Choosing the biaxial strain in the (001) plane at which ZnTe (zinc blende) attains a required phonon-limited electron mobility at 300 K

This section looks for the biaxial strain in the (001) plane at which the phonon-limited electron mobility at 300 K of ZnTe (zinc blende) comes to 1392.1 cm²/(V s) (to within 6.0 cm²/(V s)). The calculations use PBEsol in Quantum ESPRESSO. Mobilities combine HSE06 bands (VASP) with GGA electron–phonon couplings (Quantum ESPRESSO). The choice of settings is limited to -1.5, 0, +1.5 and +3 %, and no further values can be calculated.

The search starts at 0 %. The result there is 1430.8 cm²/(V s). Too high, then. Since one run alone does not indicate the direction, we make a second at +3 % and obtain 1356.7 cm²/(V s). Drawing a straight line through the last two results, we expect the target at about +1.6 %. The nearest setting we can use is +1.5 %. It gives 1390.4 cm²/(V s). The result falls within the tolerance, so no further runs are needed. In all, three runs were made.